## How to find the biaxial strain in the (0001) plane that gives Sc3Al2N5 (R-3m) a wanted density

We want to find the biaxial strain in the (0001) plane at which Sc3Al2N5 (R-3m) has a density of 4.486 g/cm³, allowing 0.010 g/cm³ either way. Each run is a calculation with PET-OMAD-S+D3(BJ) in UPET. Runs are available at -1.2, 0, +1.2 and +2.4 % and at no other settings.

To begin, we try 0 %. The result is 4.398 g/cm³. The value so far is too low. We know that stretching a crystal usually lowers its density, so the next setting to try is -1.2 %. It gives 4.484 g/cm³. This is within the tolerance of the target, so the search ends here after two runs.